# Finding the right bulk modulus among crystals of four elements

The task: among 14 crystals of four elements, find one whose bulk modulus is 57.5 GPa, within 2.0 GPa. We run PET-MAD-S 1.6 in UPET 0.3.1 for one crystal at a time.

Here is the volume per atom of each candidate, as found in earlier calculations.

\begin{tabular}{lrr}
\hline
candidate & structure & volume per atom (Å³) \\
\hline
CuPbPF & P4/mmm & 19.108 \\
Cd3Hg3Te4Se2 & P3m1 & 33.276 \\
InBAsP & Pmm2 & 18.920 \\
Al3InCd2Se8 & C2 & 26.696 \\
CaZn2SbP & Pmmm & 22.689 \\
Cs3Bi2AsF18 & P-3 & 18.424 \\
Si9Ge2PbC12 & P3m1 & 11.195 \\
Al4Ga3As6P & Cm & 22.500 \\
Cu2Ag3AuSn2 & Pm & 17.451 \\
SrHfBiSb & R3m & 31.007 \\
Ga3SbPN & P3m1 & 19.641 \\
Mg2Cd2HgTe5 & R3m & 34.675 \\
In2Ag2SeS3 & C2 & 25.347 \\
AlGa3Sb2As2 & Cm & 25.994 \\
\hline
\end{tabular}

Earlier results for crystals of four elements show that those with a larger volume per atom mostly have a lower bulk modulus. We use this to guide the choice.

We start with InBAsP. The result is 90.1 GPa. Too high. The next candidate should have a larger volume per atom. We choose CaZn2SbP, whose volume per atom is 22.689 Å³, and get 56.4 GPa. It meets the target within the tolerance. We have found our crystal.